**Choice of share of Ag replaced by Li for a target formation energy in Cu2Ag3Cl5 (C2/m)**

The share of Ag replaced by Li at which the formation energy of Cu2Ag3Cl5 (C2/m) equals -0.423 eV/atom, to within 0.040 eV/atom, is found by calculations in VASP with PBEsol. The calculations are restricted to the settings 0, 33.3, 66.7 and 100 %.

A first calculation at 100 % returns -1.240 eV/atom. The first run, made at the end of the available range, gave too low a value. This leaves the settings on one side only. Of these, 33.3 % is next, and it yields -0.681 eV/atom. Fitting a straight line to the last two runs gives roughly 3 %. The closest setting is 0 %, where the value is -0.403 eV/atom. This meets the target -0.423 eV/atom within the tolerance. The search ends, having taken three runs.